Calculations with HSE06@PBE in GPAW 26.7.0 were used to find the number of layers at which GaSe (P6_3/mmc) has a band gap of 1.84 eV, within 0.05 eV. Before these calculations, the structures were relaxed with PBE+D3(BJ). The answer has to be looked for among 1, 2, 3 and 4 layers, since runs are possible at these settings only.

At 2 layers, the first run gave 2.24 eV. Too high a value was obtained, and one run does not show which way to go. A second run at 4 layers gave 1.83 eV. That meets the target: at 4 layers, a value of 1.83 eV was obtained, after two runs in total.